The aim is to identify, among 10 crystals that contain oxygen, a crystal whose effective hole mass is 5.28 mₑ within 0.10 mₑ. Calculations with PBE+D4 in CP2K 2026.2 are performed on one candidate at a time. Structural relaxation preceded these calculations and was performed with PBEsol. Earlier calculations provide the minimum direct gap of each candidate, as listed in the following table.

```
candidate   structure  minimum direct gap (eV)
LiAu7O4          C2/m                    0.414
Na7LiO4          C2/m                    1.351
MgAlGaO4         Imma                    3.913
MgZnCd2O4          Pm                    0.537
BaAlAsO3F2      P-62c                    2.579
Cs2BrClO6          Cm                    3.964
BaAlPO3F2       P-62c                    0.556
Sr4Sb2O        I4/mmm                    1.020
LaLuAl2O6       I-42m                    3.836
Mg3Zn4CdO8         Pm                    0.882
```

For crystals that contain oxygen, the minimum direct gap and the effective hole mass have been found to rise together in most cases, which informs the selection of the next candidate. For BaAlPO3F2, the first candidate, the effective hole mass is found to be 3.40 mₑ. This result is too low, so a crystal with a larger minimum direct gap is taken next: BaAlAsO3F2, whose minimum direct gap is 2.579 eV. It gives 5.33 mₑ. The value lies within the tolerance of the target, and the crystal sought has been identified after two runs.